Screening crystals of space group C2/m for a chosen minimum direct gap

The task is to find which of 14 crystals of space group C2/m has a minimum direct gap of 4.8 eV, within 0.2 eV. The minimum direct gap is calculated for one candidate at a time, with HSE06 in VASP 6.6.1. These calculations start from structures relaxed with PBEsol. The mean atomic mass is known for all candidates. The table lists it.

| candidate | mean atomic mass (u) |
|---|---|
| ScInO3 | 41.55 |
| Cs4NiPdBi4 | 153.27 |
| GaInO3 | 46.51 |
| MgV2O6 | 24.69 |
| La2YCu3O6 | 54.45 |
| Ga2Si2O7 | 27.96 |
| MgNb2O6 | 34.01 |
| ScInCu2O4 | 43.86 |
| Bi4PClO4 | 96.63 |
| YAl2Cu3O6 | 35.79 |
| Li5NbO5 | 18.87 |
| AgBiO2 | 87.21 |
| Ba2LaSbO6 | 63.13 |
| LiCu7O4 | 42.98 |

Within crystals of space group C2/m, the minimum direct gap is mostly smaller where the mean atomic mass is higher. This rule from earlier results directs the search.

A first calculation for ScInCu2O4 yields a minimum direct gap of 2.7 eV. The target is higher than this. A lower mean atomic mass is needed. MgV2O6, with 24.69 u, yields 4.3 eV. Too low a value calls for a lower mean atomic mass. The next candidate is Li5NbO5, at 18.87 u. The result is 4.8 eV. The target of 4.8 eV is reached within the tolerance. This crystal is the answer, found after three runs.